Which share of Ti replaced by Nb gives TiB2 (P6/mmm) a longitudinal speed of sound of 9.9 km/s, within 0.1 km/s, is the question here, and calculations with PET-OMAD-S in UPET settle it. We restrict the runs to 0, 33.3, 66.7 and 100 %, and no intermediate settings are computed.

The search starts at 66.7 %, where the result is 9.1 km/s. This is too low, and a single run does not show which way to go, so a second run follows at 100 %. It gives 8.5 km/s. From the last two runs, a linear estimate gives about 22 %. The nearest setting we can use is 33.3 %, which yields 9.9 km/s. The value now falls within the tolerance, which ends the search after three runs.